Among 15 crystals of space group Cmmm, the one with a density of 9.62 g/cm³, within 0.20 g/cm³, is sought. The density is calculated for one candidate at a time, with r2SCAN+D3(BJ) in the unnamed plane-wave code.

The mean atomic mass of each candidate is available beforehand. It is shown here.

```
candidate,mean atomic mass (u)
Ga2CdAs2,80.34
ZrSiO4,30.55
Nb2CuRu,87.61
BaSrHf2O6,67.79
AlAuF4,49.99
TaNb,136.93
ScAuF4,52.99
TiGeO4,30.75
GeSn3O8,46.40
Sr2Cu3O5,44.59
GaAuF4,57.11
Pd2Ru3Si3Ge2,74.56
BaCaZr2O6,45.59
Zr3HfO8,48.35
SiGeO4,27.45
```

For crystals of space group Cmmm, earlier results indicate that mean atomic mass and density mostly rise together. The candidates are chosen with this in mind.

The first candidate is ScAuF4. Its density comes out as 5.45 g/cm³. The result is too low. A higher mean atomic mass is therefore sought. Nb2CuRu is chosen (87.61 u), and it gives 9.64 g/cm³. The crystal sought has therefore been found.